The task is to find, among 13 crystals of four elements, a crystal whose bulk modulus is 99.1 GPa. A deviation of 6.0 GPa is allowed. The calculations use PET-MAD-S 1.6 in UPET, one crystal after another. Each candidate's mean nearest-neighbour distance is known from earlier calculations and is shown in the table.

| candidate | mean nearest-neighbour distance (Å) |
|---|---|
| LuYAgOs (F-43m) | 2.995 |
| Y2AlGe2Sn (C2/m) | 2.842 |
| Li2In3Sn2Pb (Pmmm) | 3.173 |
| YAlIn2N4 (Cm) | 2.040 |
| BaNaGaF6 (P312) | 2.020 |
| KSr2AsI2 (P-6m2) | 3.309 |
| TaWMoC2 (R3m) | 2.134 |
| WMoSi3Ge (Pm) | 2.583 |
| Al2Ga2SbAs3 (Amm2) | 2.486 |
| SnPb5TeSe5 (P3m1) | 3.097 |
| Na2LiSc3S6 (P2/m) | 2.552 |
| Ga2CuGeN4 (P-6m2) | 1.905 |
| Cu2HgSnTe4 (I-4) | 2.640 |

What do earlier results tell us? For crystals of four elements, the bulk modulus is mostly lower when the mean nearest-neighbour distance is larger. We pick candidates with this in mind.

We start with WMoSi3Ge. The result is 187.9 GPa. We are too high. A crystal with a larger mean nearest-neighbour distance should help. Li2In3Sn2Pb has 3.173 Å and gives 41.0 GPa. The last two results define a straight line. On it, the target falls at a mean nearest-neighbour distance of about 2.940 Å. LuYAgOs comes closest, with 2.995 Å, and gives 96.1 GPa. So this is the crystal we wanted. The search took three runs.